This search looks for the strain along [1-100] under uniaxial stress at which Si2Ge3Sn7 (P3m1) reaches a volume per atom of 30.398 Å³, within 0.010 Å³. I ran the calculations with PBE in CP2K 2026.2. I can only run calculations at the following settings: -2.4, -1.6, -0.8 and 0 %.

Starting point: 0 %, result 30.678 Å³. So far the result is too high. It is known that stretching a crystal usually gives it more volume. On that basis I continued with -0.8 %, which gave 30.651 Å³.

I continued in the same direction to -1.6 %, since the previous step had not gone far enough. It gave 30.523 Å³. A straight line through the last two runs reaches the target at about -2.38 %. The nearest available setting is -2.4 %, which gave 30.391 Å³. The result lies within the tolerance of the target, so no further runs are needed.